We search 16 crystals of space group I-4 for a minimum direct gap of 3.444 eV, within 0.090 eV, calculating one candidate after another with PBEsol as implemented in VASP. Earlier calculations give the volume per atom of each candidate, as listed below.

```
candidate   volume per atom (Å³)
Li3AgH8N4                  8.244
HfGe5N8                   11.939
In2CdTe4                  34.508
Si4SnC5                   11.269
Ga2CdTe4                  31.376
ZrTiS4                    26.200
Al4GaSb5                  29.190
ScGaCu2Se4                22.563
LuYV2O8                   11.434
Al2CdTe4                  31.741
Zr2TiGeO8                 10.515
ZnAl2Se4                  23.572
BaTiSnPbO6                13.014
ZrHfTiSiO8                10.136
ZrSi5N8                   10.529
Zn5Te4Se                  26.751
```

The choice is guided by earlier results for crystals of space group I-4: those whose volume per atom is larger mostly have a minimum direct gap that is smaller.

Our first calculation, for ScGaCu2Se4, yields 1.101 eV. The last result is too low, which points to a crystal with a smaller volume per atom. For ZrHfTiSiO8, with 10.136 Å³, we get 3.439 eV. It therefore matches the target of 3.444 eV, and the search is complete.